The aim of this search is to find the pressure at which the density of NiPtAsI (P3m1) reaches 10.08 g/cm³, within 0.05 g/cm³. Each run is a PBE calculation in VASP. Calculations are possible at 0, 2, 4, 6 and 8 GPa. Settings in between these values are not covered.

Starting at 0 GPa, the calculation returns 9.42 g/cm³. Because pressure raises the density, and the value so far is too low, the workflow moves to 4 GPa. This run gives 9.89 g/cm³. A straight line through the last two runs reaches the target at about 5.6 GPa. The nearest available setting is 6 GPa, which gives 10.09 g/cm³. The search is complete after three runs, because this value is within the tolerance.